The question here is at which isotropic strain the volume per atom of Sc (hcp) comes to 24.4 Å³, to within 0.1 Å³. Calculations with PBEsol in the unnamed code are used to find it. For this question, results are available only for -3, -2.5, -2, -1.5, -1, -0.5, 0, +0.5, +1, +2, +2.5 and +3 %.

We begin at -3 %, which gives 21.6 Å³.
The result is too low. Physics helps with the next choice here: a stretched lattice has more volume per atom. Following this, we move to -2 %, which gives 22.3 Å³.
Fitting a straight line to the last two points, we expect the target at roughly +1.00 %. The closest available choice, +1 %, yields 24.4 Å³.
Since this falls within the tolerance, the search ends after three runs.